## Maximum zone-centre phonon frequency without LO shift screening across crystals of three elements

Question: which of 11 crystals of three elements has a maximum zone-centre phonon frequency without LO shift of 656.3 cm⁻¹, within 20.0 cm⁻¹? Maximum zone-centre phonon frequency without LO shift was calculated one candidate at a time with MACE-MPA-0 in MACE 0.3.16.

The mean nearest-neighbour distance of each candidate is known from earlier calculations:

| candidate | structure | mean nearest-neighbour distance (Å) |
|---|---|---|
| CaZnO2 | C2/m | 2.12 |
| Co6PbSb | P4/mmm | 2.61 |
| NbRu3O8 | R-3 | 2.02 |
| Sc5Al2N7 | I-4m2 | 2.03 |
| NiPd5Ge3 | Amm2 | 2.48 |
| ZrCr4N5 | R-3m | 2.09 |
| NiIrW2 | Pmm2 | 2.68 |
| Ti3CN2 | P2_1/m | 2.11 |
| AlCuAg2 | P4/mmm | 2.79 |
| ZrTaN2 | P-6m2 | 2.23 |
| TaVC2 | P2/m | 2.11 |

Previous results for crystals of three elements say that a larger mean nearest-neighbour distance mostly means a lower maximum zone-centre phonon frequency without LO shift, at least within this group. The search relies on that.

1. The first run, for NiIrW2, gives 181.3 cm⁻¹.
2. Too low, so next a crystal with a smaller mean nearest-neighbour distance: Sc5Al2N7 (2.03 Å), which gives 667.0 cm⁻¹.

That is close enough to 656.3 cm⁻¹ to be within the tolerance, so this crystal is the one sought.